I am looking for a crystal among 10 crystals that contain oxygen whose Young's modulus is 75.18 GPa, within 8.00 GPa. Each candidate is calculated in turn with SevenNet-l3i5 in SevenNet.

Below, the candidates are listed with their formation energy, taken from earlier calculations.

```
candidate	structure	formation energy (eV/atom)
YTaSi2O8	I-4m2	-2.939
Zn2SeO	Cmmm	-0.940
Ba2TaSnO6	P4/mmm	-2.542
BaSrTa2O6	P4/mmm	-2.867
BaHfAl2O6	P4/mmm	-2.848
Zn3CdO4	Amm2	-1.284
CdO	rock salt	-1.020
HfGeO4	I-4m2	-2.477
B3AsO6	C2	-2.092
ScAl3O6	R-3	-3.037
```

For crystals that contain oxygen, those whose formation energy is higher have mostly had a Young's modulus that is lower, according to earlier results. That guides which candidate comes next. First candidate: HfGeO4, with a Young's modulus of 149.74 GPa. The result is above the target. I turn to a crystal with a higher formation energy, B3AsO6 (−2.092 eV/atom), which gives 79.61 GPa. The search is complete after two runs, since this crystal is the one that was looked for.